The aim is to find, among 11 crystals that contain nickel, a crystal whose longitudinal speed of sound is 5.915 km/s to within 0.080 km/s. The longitudinal speed of sound was computed with SevenNet-0 in SevenNet 0.13.0, one candidate at a time. Before the search, the mean atomic mass of each candidate was already available. It is listed below.

```
candidate	structure	mean atomic mass (u)
In7Ni4Sb	R3m	97
Mn2ZnAl4Ni	Pmmm	43
Ni6Pd2SiGe7	Pm	69
NiPd	Pmmn	83
Al5Ni4Cu	C2/m	43
FeNi2Pt	Pmm2	92
NiP2O6	P-31m	24
NaNiCuS2	P3m1	42
SrZrNi2Sb2	R3m	90
Co2NiPtSi4	Pm	60
CoNiCu2	I-4m2	61
```

For crystals that contain nickel, earlier results indicate that the longitudinal speed of sound is mostly lower where the mean atomic mass is higher. The choice of candidates follows this trend. We started with SrZrNi2Sb2, which gives 3.896 km/s. The result falls short of the target, which points to a crystal with a lower mean atomic mass. For Al5Ni4Cu, with 43 u, the value is 5.965 km/s. This crystal is the one we were looking for, and the search ends here.